Using PET-OMAD-S in UPET, runs at several settings of pressure are made until the mean nearest-neighbour distance of In2Ag (I4/mcm) lies within 0.0030 Å of 2.8830 Å. At settings other than 0, 1, 2 and 4 GPa, no runs are possible.

Run one is made at 1 GPa and gives 2.8744 Å. So far the result is too low, and pressure usually brings the atoms closer together. This points to 0 GPa as the next setting. It gives 2.8889 Å. The target of 2.8830 Å lies between the results for 0 GPa and 1 GPa, which are neighbouring settings, but neither result is within the tolerance. The closest is 0 GPa, with 2.8889 Å. A straight line between the two results reaches the target at about 0.4 GPa.